## Finding the biaxial strain in the (001) plane at which ZnS (zinc blende) has the desired maximum zone-centre phonon frequency without LO shift

This search concerns ZnS (zinc blende): which biaxial strain in the (001) plane brings its maximum zone-centre phonon frequency without LO shift to 260.30 cm⁻¹, within 0.80 cm⁻¹? Each run is a calculation with PBE in GPAW. Calculations are possible at -1.2, 0, +1.2 and +2.4 % and at no other settings.

Starting at 0 %, the result is 264.28 cm⁻¹. As the value is above the target and one run cannot show the direction, the next run is at +2.4 %. The result is 255.99 cm⁻¹. From a straight line through the last two points, about +1.2 % is expected to meet the target. The nearest setting is +1.2 %, and it gives 260.33 cm⁻¹. Since this is within the tolerance, the search is closed, having taken three runs in total.

The following table gives every run described so far, in order of execution.

```
strain (%)	max. phonon at Γ, no LO shift (cm⁻¹)
0	264.28
2.4	255.99
1.2	260.33
```